Among 10 crystals of space group I4/mmm, I look for one with an elastic constant C33 of 40.5 GPa, allowing 7.0 GPa either way. Each candidate is calculated separately with SevenNet-0 in SevenNet. Earlier calculations give the volume per atom of each candidate, listed in the table below.

| candidate | volume per atom (Å³) |
|---|---|
| CaSc2CO2 | 15.323 |
| La2CuS4 | 21.864 |
| Bi2SeO2 | 19.082 |
| FeNi2 | 10.727 |
| Al2SeO2 | 12.421 |
| Nb2S5 | 34.493 |
| Nb4CN2 | 12.463 |
| Cs2Sn2BrCl5 | 36.663 |
| Mg6ZnO7 | 9.720 |
| Al2Mo | 15.426 |

Within crystals of space group I4/mmm, the earlier data show that a larger volume per atom usually means a lower elastic constant C33. This guides which crystal I look at next.

I start with Al2Mo, whose elastic constant C33 comes out as 231.7 GPa. To bring the value down, I go to a crystal with a larger volume per atom: Nb2S5 (34.493 Å³). It gives 62.5 GPa. Too high, so the next candidate should have a larger volume per atom. I pick Cs2Sn2BrCl5, with 36.663 Å³, which gives 39.3 GPa. This is the crystal I was looking for, so the search ends here.